Here the candidates are 11 crystals that contain aluminium, and the target is a band gap of 6.227 eV within 0.200 eV. We compute it with G0W0@PBE in VASP for one crystal at a time. The structures used here were not relaxed with the same method: they had been relaxed with PBE beforehand.

The table lists the mean atomic mass of the candidates, which is known in advance.

| candidate | structure | mean atomic mass (u) |
|---|---|---|
| Al2GaSbAs2 | Cm | 65.88 |
| Al3GaO6 | R-3 | 24.67 |
| LiAlAs2O7 | C2 | 26.89 |
| AlGaIn2As2P2 | Pm | 67.27 |
| AlGaF6 | R-3 | 26.34 |
| ScAlO3 | R3m | 23.99 |
| Al2SiGeO7 | Cm | 24.24 |
| AlGaCu2O4 | P-3m1 | 35.97 |
| ScAlGaN3 | Imm2 | 30.61 |
| YAlGaN3 | Cm | 37.94 |
| Al4Sb3As | P-43m | 68.52 |

In earlier work on crystals that contain aluminium, crystals with a higher mean atomic mass mostly had a smaller band gap. We rely on this trend, within crystals that contain aluminium, to pick the next candidate.

The first calculation, for AlGaIn2As2P2, gives 1.049 eV.

The result is below target, so AlGaCu2O4, with a lower mean atomic mass of 35.97 u, is next. It gives 2.333 eV.

As the value falls short of the target, the next candidate is chosen with a lower mean atomic mass. This is ScAlO3 (23.99 u), which yields 6.210 eV.

This is the crystal that meets the target of 6.227 eV, so the search is complete.